## Searching crystals that contain iron for a chosen Fermi velocity

Which of 9 crystals that contain iron had a Fermi velocity of 1.2 ×10⁵ m/s, within 0.1 ×10⁵ m/s? The Fermi velocity was calculated for one candidate at a time with PBE in the unnamed plane-wave code. Before the search, the mean atomic mass was on hand for all candidates:

\begin{tabular}{lrr}
\hline
candidate & structure & mean atomic mass (u) \\
\hline
FePt & P4/mmm & 125.46 \\
FeHgPt2 & P4/mmm & 161.65 \\
Fe3Sn & Fm-3m & 71.56 \\
FeCoNi & P3m1 & 57.82 \\
FeCo3 & Cu3Au type & 58.16 \\
AlGaFe2 & P4/mmm & 52.10 \\
Al2FeCo & Heusler & 42.19 \\
FeB & Cmcm & 33.33 \\
NaFeO2 & R-3m & 27.71 \\
\hline
\end{tabular}

Previous calculations on crystals that contain iron had shown a tendency for the Fermi velocity to be higher when the mean atomic mass was higher. That tendency guided which candidate came next.

1. FeCo3 was calculated first. Its Fermi velocity came to 3.4 ×10⁵ m/s.
2. Since the value was above the target, NaFeO2 was tried next, with a lower mean atomic mass of 27.71 u. The result was 1.1 ×10⁵ m/s.

The match was close enough to 1.2 ×10⁵ m/s, and the search among the crystals ended with this one.